Finding the biaxial strain in the (001) plane that gives Zr4CN3 (Pm-3m) a chosen in-plane stress

For Zr4CN3 (Pm-3m), an in-plane stress of -14.719 GPa is targeted, with a tolerance of 1.000 GPa. The biaxial strain in the (001) plane is varied, and each setting is calculated with PET-MAD-S 1.6 in UPET. The calculations are available only at the following settings: -2.4, -1.2, +1.2 and +2.4 %.

A first calculation is made at +2.4 %. It yields 11.287 GPa.
The last result was too high. The correction follows from the fact that more stretching needs more tensile stress. The next run was made at -1.2 %. This gave -6.842 GPa.
A linear estimate puts the target at roughly -2.8 %. The nearest setting, -2.4 %, gives -15.022 GPa.
This result lies within the tolerance, so the search ends here.